The question is which of 13 films that contain platinum comes within 0.060 eV of a minimum direct gap of 0.529 eV. Calculations with PBE in VASP check one candidate at a time.

Earlier calculations give the mean nearest-neighbour distance of each candidate:

\begin{tabular}{lrrr}
\hline
candidate & crystal structure & film & mean nearest-neighbour distance (Å) \\
\hline
ZnPtAs2(11-20) & R3m & 4.1 Å & 2.4062 \\
Cs2PtC2(11-20) & P-3m1 & 11.5 Å & 2.1662 \\
PtTe2(10-10) & CdI2 type & 3.5 Å & 2.6487 \\
Na2PtO2(010) & Immm & 4.6 Å & 2.1396 \\
K2PtBr6(111) & Fm-3m & 6.1 Å & 2.7085 \\
Cs2PtBr6(110) & – & 8 Å, Br at the surface & 2.7741 \\
CsRbPtCl6(110) & F-43m & 14.7 Å & 2.6153 \\
NiPt3S4(110) & Pmmm & 12.0 Å & 2.2469 \\
Cs2PtBr4Cl2(110) & – & 8 Å, Cl at the surface & 2.7087 \\
PtS(101) & P4\_2/mmc & 9.2 Å & 2.2854 \\
PdPtS2(100) & – & 9 Å, S at the surface & 2.2967 \\
Cs2PtI2Br4(110) & – & 8 Å, I at the surface & 2.8242 \\
PtTeS(11-20) & P3m1 & 3.8 Å & 2.3336 \\
\hline
\end{tabular}

Among films that contain platinum, earlier results show that a larger mean nearest-neighbour distance mostly goes with a larger minimum direct gap. This guides the choice.

We start with Na2PtO2(010). Its minimum direct gap comes out as 0.231 eV. That is too low, so the next candidate has a larger mean nearest-neighbour distance: NiPt3S4(110), at 2.2469 Å. It gives 0.165 eV. Against the rule of thumb, NiPt3S4(110) lands further from the target. The mean nearest-neighbour distance is clearly not the only factor. Since the value is too low, we choose ZnPtAs2(11-20), whose mean nearest-neighbour distance is larger at 2.4062 Å. Its result is 0.871 eV. The linear estimate from the last two results is a mean nearest-neighbour distance of about 2.3290 Å. The nearest remaining candidate is PtTeS(11-20), at 2.3336 Å, which gives 0.818 eV. The result exceeds the target. We move to a smaller mean nearest-neighbour distance and pick PtS(101) (2.2854 Å), which gives 0.560 eV. After five runs, PtS(101) gives 0.560 eV and meets the target of 0.529 eV.